Among 12 crystals of space group P4/mmm that contain gold, the search looks for a mean nearest-neighbour distance of 2.898 Å, within 0.030 Å. Each candidate receives its own calculation with MACE-MPA-0 in MACE.

The table below gives the known mean atomic mass for all candidates.

```json
[
  {"candidate": "Mn6GaAuC2", "mean atomic mass (u)": 62},
  {"candidate": "Zr2AuPO6", "mean atomic mass (u)": 51},
  {"candidate": "GaAuBi2", "mean atomic mass (u)": 171},
  {"candidate": "Zr2AuAsO6", "mean atomic mass (u)": 55},
  {"candidate": "AlInAu6", "mean atomic mass (u)": 165},
  {"candidate": "Fe6AuPt", "mean atomic mass (u)": 91},
  {"candidate": "Cu2AuSn", "mean atomic mass (u)": 111},
  {"candidate": "Ni4AgAuSn2", "mean atomic mass (u)": 97},
  {"candidate": "TiCu2Au", "mean atomic mass (u)": 93},
  {"candidate": "Zr2AuBiO6", "mean atomic mass (u)": 68},
  {"candidate": "Zr2AuSbO6", "mean atomic mass (u)": 60},
  {"candidate": "Mg2NiAu", "mean atomic mass (u)": 76}
]
```

Earlier results for crystals of space group P4/mmm that contain gold show that those with a higher mean atomic mass mostly have a larger mean nearest-neighbour distance. This guides the choice of candidates.

1. Fe6AuPt comes first and gives 2.644 Å.
2. The value is too low, so Cu2AuSn, with a higher mean atomic mass of 111 u, comes next and gives 2.797 Å.
3. That is too low, so the next candidate has a higher mean atomic mass: AlInAu6, with a mean atomic mass of 165 u. It gives 2.887 Å.

This matches the target of 2.898 Å, and the search ends after three runs.